Calculations with PET-OMat-S in UPET, done one candidate at a time, are used to find which of 15 crystals of space group P4/mmm has a transverse speed of sound of 2.131 km/s within 0.100 km/s.

From earlier calculations, the mean nearest-neighbour distance of every candidate is already known:

```
candidate	mean nearest-neighbour distance (Å)
Mn2Ni5Pt	2.53
ZrAlC2	2.23
Ta2VMo3	2.74
NdSn2Pb	3.42
TaMn6PtN2	2.08
TaAl2Co	2.72
Pb4TeSe2S	3.05
Zr3HfN4	2.27
Ni3PtRu4	2.60
NbAlCN	2.18
Al4CuRh5	2.56
Ti2CoW	2.65
Fe4Ni3Pt	2.53
FePd6Sb	2.76
Al3Cu2Ru	2.58
```

In earlier results for crystals of space group P4/mmm, crystals whose mean nearest-neighbour distance is larger mostly had a lower transverse speed of sound. The search follows this rule within the family. Starting with Al4CuRh5 gives 3.362 km/s. Since the result exceeds the target, Pb4TeSe2S follows, its mean nearest-neighbour distance being larger at 3.05 Å. The result is 1.614 km/s. From a linear estimate the target lies near a mean nearest-neighbour distance of 2.91 Å. Among the candidates left, FePd6Sb at 2.76 Å is closest. It returns 2.151 km/s. This crystal matches the target of 2.131 km/s and is the one that was looked for. The search ends after three runs.